This section looks for a maximum zone-centre phonon frequency without LO shift of 703.61 cm⁻¹, to within 20.00 cm⁻¹, among 15 crystals of space group I4/mmm. The maximum zone-centre phonon frequency without LO shift of each candidate is computed separately with PBE in CP2K 2026.2.

Earlier calculations give the mean nearest-neighbour distance for every candidate, as shown in the following table.

```
candidate,mean nearest-neighbour distance (Å)
Sr2TiO4,2.13
VAl3,2.66
Sr4Sb2O,2.88
SrIn2Si2,2.80
AlRe2,2.64
Al3W,2.71
Ca4Sb2O,2.70
Zr2Pb3O7,2.22
Sc2AlN3,2.10
WSi2,2.61
Ba4Sb2O,3.06
CoPt2Si6,2.42
NbGa3,2.71
MoSi2,2.61
WAs2,2.68
```

Since earlier results for crystals of space group I4/mmm mostly pair a larger mean nearest-neighbour distance with a lower maximum zone-centre phonon frequency without LO shift, the candidates are chosen accordingly.

For the first candidate, Sr4Sb2O, the maximum zone-centre phonon frequency without LO shift comes out as 289.01 cm⁻¹. This is too low, so a crystal with a smaller mean nearest-neighbour distance is next: Sr2TiO4, with a mean nearest-neighbour distance of 2.13 Å. It gives 536.85 cm⁻¹. This lies below the target. With its smaller mean nearest-neighbour distance of 2.10 Å, Sc2AlN3 is calculated next and gives 706.63 cm⁻¹. This crystal meets the target of 703.61 cm⁻¹ within the tolerance, and the search stops.